# Target effective electron mass among crystals of space group R3m

This page records a search among 12 crystals of space group R3m for an effective electron mass of 0.54 mₑ, within 0.10 mₑ. Each candidate is calculated in turn with r2SCAN+D3(BJ) in VASP. For reference, minimum direct gap is listed below for all candidates, taken from calculations made earlier.

```
candidate   minimum direct gap (eV)
BiSbTe2Se                      0.35
HgPbSe2                        0.87
KNO3                           3.52
BiAsTe2Se                      0.43
InBi3S6                        1.19
ScBiSb2Te6                     0.76
MoTeSe                         1.38
Al3In2As5                      1.32
InSe                           0.82
BiSbSe3                        0.38
MoH3F3                         3.47
GaIn3Se2S2                     0.90
```

Among crystals of space group R3m, a larger minimum direct gap has mostly been found together with a larger effective electron mass in earlier results. The choice of the next candidate was guided by this.

The search is started with InSe. Its effective electron mass is found to be 0.12 mₑ. The value lies below the target, and a candidate with a larger minimum direct gap is taken: Al3In2As5 (1.32 eV), which gives 0.09 mₑ. Against the rule of thumb, Al3In2As5 led further from the target, which shows that more than the minimum direct gap matters. The search is continued nonetheless. Since the value is too low, a larger minimum direct gap is looked for. MoH3F3 (3.47 eV) is chosen and gives 2.89 mₑ. Following a straight line through the last two results, a minimum direct gap of about 1.67 eV should fit. MoTeSe, with 1.38 eV, is the nearest remaining and gives 0.59 mₑ. The search is complete at this point. The crystal sought is this one, found after four runs.